### Finding the biaxial strain in its plane that gives Ga5InTe5Se (single layer) a target minimum direct gap

The aim was a minimum direct gap of 1.30 eV for Ga5InTe5Se (single layer), to within 0.01 eV, by adjusting the biaxial strain in its plane. The calculations used RPBE in GPAW 26.7.0. The crystal structures had been relaxed with PBE before these calculations. Please keep in mind that only 0, +0.75, +1.5 and +2.25 % can be computed. Intermediate settings are not accessible.

At +0.75 %, the calculation gives 1.38 eV. Too high, but with only one run the direction is unknown. A run at +2.25 % gave 1.29 eV.

That is close enough to the target of 1.30 eV, and the search concludes after two runs. If one interpolates between the runs, a value of exactly 1.30 eV corresponds to about +2.083 %.